Problem: which of 10 films with (11-20) faces has a surface energy of 0.697 J/m² within 0.060 J/m²? The surface energy is calculated one candidate at a time with EAM in LAMMPS.

Values of mean nearest-neighbour distance for the candidates, from earlier calculations:

```
candidate,crystal structure,film,mean nearest-neighbour distance (Å)
Fe3CoNiPt(11-20),P3m1,7.9 Å,2.4197
PdPt(11-20),R-3m,5.6 Å,2.6171
CoNiPd(11-20),P3m1,5.3 Å,2.4871
Mg(11-20),R-3m,9.6 Å,3.1240
CoNiCu(11-20),P3m1,6.2 Å,2.4713
MgAl(11-20),R-3m,9.1 Å,2.7917
Al2NiAg(11-20),R3m,8.6 Å,2.6163
AgAu2(11-20),P-3m1,5.8 Å,2.7372
CoNiPt(11-20),P3m1,3.9 Å,2.4919
NiAg(11-20),WC type,9.6 Å,2.5454
```

The choice is guided by earlier results for films with (11-20) faces, in which a larger mean nearest-neighbour distance was mostly accompanied by a lower surface energy.

Run 1: Fe3CoNiPt(11-20), 2.127 J/m². The result exceeds the target. The next candidate has a larger mean nearest-neighbour distance: MgAl(11-20) (2.7917 Å), giving 0.714 J/m². This crystal is the one sought, and the search ends after two runs.